At which biaxial strain in the (0001) plane does the density of AlGa3InP5 (R3m) reach 3.93 g/cm³, within 0.01 g/cm³? This is answered by calculations with PBEsol in VASP. We can perform runs at 0, +0.75, +1.5 and +2.25 %, but at no other settings.

At 0 %, the starting point, the calculation gives 3.97 g/cm³. The present result is too high, and stretching a crystal usually lowers its density. This points to +1.5 % as the next setting. There the value comes out at 3.88 g/cm³.

The last two runs, joined by a straight line, point to roughly +0.67 %. The closest setting that can be used is +0.75 %, and it yields 3.92 g/cm³. The result lies close enough to the target of 3.93 g/cm³, and the search stops after three runs.